We search 13 crystals that contain magnesium for one with a minimum direct gap of 3.17 eV, allowing 0.20 eV either way. Each candidate is calculated on its own, with PBEsol in GPAW. The table below lists the mean nearest-neighbour distance for each candidate, taken from earlier calculations.

| candidate | structure | mean nearest-neighbour distance (Å) |
|---|---|---|
| Mg2TiGeO6 | R3 | 1.9097 |
| NaMgSb | P4/nmm | 2.9738 |
| Ca2MgS3 | P-3m1 | 2.7219 |
| Mg4As2Se | P-6m2 | 2.5398 |
| Y2MgGeO6 | P4/mmm | 1.9908 |
| Mg2SnO4 | Pbam | 2.0357 |
| MgSiN2 | Pna2_1 | 1.8312 |
| Ba2MgWO6 | Fm-3m | 2.1355 |
| MgCdB4H16 | Cmm2 | 1.3021 |
| Ba2MgI2Cl4 | I4/mmm | 2.6704 |
| MgPb3Te2Se2 | P3m1 | 2.8773 |
| MgCdSe2 | I-42d | 2.5838 |
| MgAg2GeSe4 | I-4 | 2.4680 |

Here is a helpful pattern from earlier results: among crystals that contain magnesium, the minimum direct gap mostly falls as the mean nearest-neighbour distance rises. So we let the mean nearest-neighbour distance guide our choice. We begin with MgCdB4H16, and the result is 4.45 eV. The value is above the target. We move to a larger mean nearest-neighbour distance and pick MgSiN2, with 1.8312 Å, which gives 4.50 eV. Here the rule of thumb fails, since MgSiN2 gives a value further from the target. The mean nearest-neighbour distance is not all that matters, so we keep searching. We are above the target, which points to a larger mean nearest-neighbour distance. The next candidate is Ba2MgWO6, with a mean nearest-neighbour distance of 2.1355 Å, and it gives 2.93 eV. With a straight line through the last two results, the target should be at a mean nearest-neighbour distance of about 2.0890 Å. Nearest to that among the rest is Mg2SnO4, at 2.0357 Å, which gives 2.92 eV. The result for Mg2SnO4 moved away from the target, against the rule of thumb. So the mean nearest-neighbour distance does not decide everything here, and we carry on with the search. Since the result is too low, the next candidate should have a smaller mean nearest-neighbour distance. We take Mg2TiGeO6 (1.9097 Å) and get 3.33 eV. We have found our crystal, so the search is finished.